Among 13 films that contain sulfur, one is to be found whose electron affinity equals 4.71 eV within a tolerance of 0.10 eV. The candidates are calculated one after another, with PBE in VASP 6.6.1. For each candidate, the mean nearest-neighbour distance has been calculated previously. These values are collected in the table.

```
candidate,crystal structure,film,mean nearest-neighbour distance (Å)
Mg3TeSeS(11-20),P3m1,8.6 Å,2.515
CuAgAs2S2(100),Pmn2_1,3.9 Å,2.272
Rh2S3(0001),R-3c,7.9 Å,2.284
Lu2SO2(0001),–,"12 Å, S at the surface",2.362
Zn4SeS3(10-10),–,"13 Å, Se at the surface",2.348
TaInS2O2(100),Cmmm,6.8 Å,2.077
PbS(001),rock salt,18.0 Å,2.788
CuInS2(110),I-42d,9.9 Å,2.327
NaS(11-20),P6_3/mmc,4.5 Å,2.440
ZnS(10-10),wurtzite,10.0 Å,2.297
Li2S(111),antifluorite,9.9 Å,2.441
Zn4CdSe4S(100),Imm2,4.1 Å,2.378
ZnCdSeS(11-20),P3m1,8.2 Å,2.397
```

Among films that contain sulfur, a larger mean nearest-neighbour distance has mostly been found to go with a smaller electron affinity. The choice of candidates is guided accordingly.

The first candidate is Li2S(111), and its electron affinity is found to be 1.11 eV.

Since the result falls short of the target, the next candidate should have a smaller mean nearest-neighbour distance. TaInS2O2(100) is chosen (2.077 Å), and 6.44 eV is obtained.

The linear estimate from the last two results is a mean nearest-neighbour distance of about 2.195 Å. Since CuAgAs2S2(100), at 2.272 Å, is the closest candidate remaining, it is calculated next, giving 4.74 eV.

This result is within the tolerance of the target, so the search among the crystals is complete.